**Tuning the volume per atom of Mo (bcc) by share of Mo replaced by Fe**

The question is at which share of Mo replaced by Fe the volume per atom of Mo (bcc) comes to 14.29 Å³ to within 0.20 Å³. It is answered by calculations with PBEsol in VASP 6.6.1. Only the settings 0, 25, 50, 75 and 100 % are available for the calculations.

Starting at 100 %, the calculation yields 10.81 Å³.

Since the result at the extreme setting was already too low, the search continues on the one remaining side with 50 %, which gives 13.05 Å³.

The last two runs, joined by a straight line, place the target at about 22 %. At 25 %, the nearest setting available, the result is 14.26 Å³.

At 25 %, with 14.26 Å³, the target is met. The search took three runs.

All calculations performed are summarised in the following table, in chronological order.

```
share replaced (%)  volume per atom (Å³)
100                                10.81
50                                 13.05
25                                 14.26
```